# Dependence of the volume per atom of SiO2 (P6_222) on biaxial strain in the (0001) plane

The biaxial strain in the (0001) plane is varied until the calculated volume per atom of SiO2 (P6_222) comes within 0.020 Å³ of 13.782 Å³. All runs use PBE in Quantum ESPRESSO. Calculations can be carried out only at the following settings: -2, -1, 0, +1 and +2 %.

Starting at 0 %, the calculation gives 14.025 Å³.

At this stage the result was too high. It is known that stretching a crystal usually gives it more volume. Accordingly, the search moved to -2 %, where the calculated value was 13.782 Å³.

As this is within the tolerance of the target value, no further runs were made. The search required two runs.